### Which of the crystals that contain phosphorus has the wanted longitudinal speed of sound

Of 9 crystals that contain phosphorus, one is sought whose longitudinal speed of sound is 3.611 km/s, within 0.090 km/s. Runs use PET-OMat-S in UPET, one candidate after another.

Each candidate's mean atomic mass is known beforehand. The values are as follows.

| candidate | structure | mean atomic mass (u) |
|---|---|---|
| In4SbP2N | P-4m2 | 82 |
| InP | zinc blende | 73 |
| Al6Ag2AsP3Te4 | Fmm2 | 66 |
| AlIn2Sb2P | I-4m2 | 89 |
| Zr2TaP3 | I4/mmm | 76 |
| Al3GaP2N2 | Pm | 30 |
| GaAuAsP | Pmm2 | 93 |
| Al2Ga2P3Cl3 | C2 | 39 |
| Al2InP3 | Cmc2_1 | 44 |

Earlier results suggest a rule for crystals that contain phosphorus. Those with a higher mean atomic mass mostly show a lower longitudinal speed of sound, and the next candidate is picked accordingly.

For Al2Ga2P3Cl3, the first candidate, the longitudinal speed of sound is 5.351 km/s. Too high. The next candidate should have a higher mean atomic mass, so InP (73 u) is tried. It gives 4.656 km/s. Above the target, so the search moves to a higher mean atomic mass. AlIn2Sb2P, with 89 u, gives 4.108 km/s. Since the value is too high, GaAuAsP is chosen for its higher mean atomic mass of 93 u. Its result is 3.601 km/s. This is the crystal that was looked for, so the search ends here.